In this exercise we look among 10 crystals that contain selenium for one with an isotopically pure lattice thermal conductivity at 300 K of 2.05 W/(m K), within 0.40 W/(m K). The isotopically pure lattice thermal conductivity at 300 K is calculated for one candidate at a time with PET-MAD-S 1.6 in UPET. For every candidate the Debye temperature is known from earlier calculations, and the table below summarises these values.

```
candidate    structure  elastic Debye temperature (K)
Zn3Hg3Se2S4       P3m1                            207
ZnSe          wurtzite                            273
Zn3Cd2SeS4       I-4m2                            263
MgSe         rock salt                            402
HgAl2Se4           I-4                            228
ScBSe3            R-3c                            322
ZnCdSeS           Pmm2                            246
Ba3SeS2          P-3m1                            247
Cu2AgAsSe4       I-42m                            209
CdHgSeS           Pmm2                            164
```

Earlier results for crystals that contain selenium show that those with a higher Debye temperature mostly have a higher isotopically pure lattice thermal conductivity at 300 K, and we use this to guide the choice of candidates.

The first candidate is ZnCdSeS, and the calculation gives 9.43 W/(m K).

The result lies above the target. Following the rule of thumb, we pick a crystal whose Debye temperature is lower, namely CdHgSeS (164 K), and obtain 0.78 W/(m K).

Because the value is below the target, we look for a higher Debye temperature and take Zn3Hg3Se2S4 (207 K). Its result is 1.29 W/(m K).

The result lies below the target. Following the rule of thumb, we pick a crystal whose Debye temperature is higher, namely Cu2AgAsSe4 (209 K), and obtain 1.33 W/(m K).

Too low. A crystal with a higher Debye temperature should bring us closer, so we try HgAl2Se4 with 228 K, which gives 2.10 W/(m K).

The search among the crystals is complete, since this one meets the target of 2.05 W/(m K).